Problem: which of 14 crystals that contain titanium has a density of states near the Fermi level of 1.739 states/eV per atom, within 0.020 states/eV per atom? The density of states near the Fermi level is calculated with PBE in Quantum ESPRESSO, one candidate at a time. For each candidate, the mean nearest-neighbour distance is already available from previous calculations:

```
candidate    structure  mean nearest-neighbour distance (Å)
TiCu2Ag          F-43m                                 2.66
Zr3TiN4           R-3m                                 2.25
TiCoSi           P-62m                                 2.41
HfTi3TaN5          R3m                                 2.16
Ti2N            rutile                                 2.08
Ti2NbVSi4         Pmmm                                 2.56
TiW2Si2C5          R3m                                 1.95
Ti6PdPt         P4/mmm                                 2.83
ScTi2AlO6       P4/mmm                                 2.01
Ti2TaRu3Ge3       Amm2                                 2.55
Ti2Mo2CN            Pm                                 2.09
TiTaN2            Imm2                                 2.19
TiAs         rock salt                                 2.59
TiCr3O6             R3                                 1.97
```

In earlier results for crystals that contain titanium, the mean nearest-neighbour distance and the density of states near the Fermi level mostly rise together: a larger mean nearest-neighbour distance, a higher density of states near the Fermi level. This trend guides the search among the candidates.

HfTi3TaN5 is calculated first and gives 0.402 states/eV per atom.

The value is below the target. The next candidate, TiCu2Ag, has a larger mean nearest-neighbour distance of 2.66 Å and yields 0.858 states/eV per atom.

Too low. Next is a crystal with a larger mean nearest-neighbour distance, namely Ti6PdPt (2.83 Å), which gives 1.735 states/eV per atom.

The tolerance is met, and the search ends with this crystal.